## Crystals of space group Imm2: looking for a given density

Our goal is a density of 3.9 g/cm³, within 0.2 g/cm³, among 8 crystals of space group Imm2. We run PBE+D3(BJ) in VASP on one candidate at a time. Before starting, here is the mean atomic mass of every candidate, taken as known.

```
candidate  mean atomic mass (u)
WMoTe2Se2                   115
AlB7As8                      44
B4AsN3                       20
ReMo3S8                      61
B4PN3                        15
TiW3Se2S6                    79
AlB3As2N2                    30
V3WS8                        49
```

Among crystals of space group Imm2, a higher mean atomic mass mostly goes with a higher density, according to earlier results. That helps us decide which candidate to try.

1. We start with TiW3Se2S6, which gives 7.2 g/cm³.
2. The value is above the target, so we go to a lower mean atomic mass. AlB3As2N2, with 30 u, gives 3.3 g/cm³.
3. The last two results give a linear estimate of about 38 u for the mean atomic mass. Of the crystals still left, AlB7As8 is closest at 44 u. Its result is 4.0 g/cm³.

This is the crystal we were looking for, so the search stops here.